### A search among films that contain lithium for a given surface energy

Among 12 films that contain lithium, one with a surface energy of 0.503 J/m² (tolerance 0.040 J/m²) is sought. Candidates are calculated one after the other with PET-MAD-S 1.6+D3(BJ) in UPET.

The following table lists the mean nearest-neighbour distance of each candidate, taken from earlier calculations.

```
candidate        crystal structure    film  mean nearest-neighbour distance (Å)
LiBeAs(100)                 P4/nmm   9.4 Å                                 2.35
Li2TiF6(001)              P4_2/mnm   4.5 Å                                 1.87
CsLiTeO4(100)                  I-4  15.1 Å                                 2.00
LiAlO2(001)               P4_12_12   7.8 Å                                 1.75
Li2ZrF6(10-10)               P-31m   8.6 Å                                 1.93
LiBr(10-10)               wurtzite   7.2 Å                                 2.43
Li2Te(111)            antifluorite   7.4 Å                                 2.74
LiZnSb(10-10)               P6_3mc  11.6 Å                                 2.63
CaLi2SiO4(100)               I-42m   7.6 Å                                 1.78
LiI(110)                 rock salt   6.3 Å                                 2.88
Li2S(111)             antifluorite  13.1 Å                                 2.42
Li3Zn2SbO6(010)               C2/m  13.4 Å                                 2.01
```

The choice of candidates is guided by earlier results for films that contain lithium, in which a larger mean nearest-neighbour distance mostly came with a lower surface energy.

The search begins with CsLiTeO4(100). Its calculated surface energy is 0.378 J/m².

That is below the target, so we choose Li2ZrF6(10-10), whose mean nearest-neighbour distance of 1.93 Å is smaller. It gives 0.502 J/m².

Since this is within the tolerance of the target, no further crystals need to be examined.